This brief records a search for the biaxial strain in the (10-10) plane that brings the strain normal to the plane of TaMoN2 (P6_3/mmc) to -0.77 %, to within 0.09 %, using PBE as implemented in VASP 6.6.1. Calculations are available only at the following settings: -1.5, -0.75, +0.75 and +1.5 %.

Starting at -0.75 %, the value obtained is 0.45 %. At this stage the result is too high. It is known that a crystal that is stretched in a plane usually gets thinner across it. The search therefore moves to +0.75 %, where the value is -0.42 %.

The straight line through the previous two results meets the target at about +1.35 %. Taking the nearest available setting, +1.5 %, the value obtained is -0.82 %. This meets the target within the tolerance. The search concludes after three runs.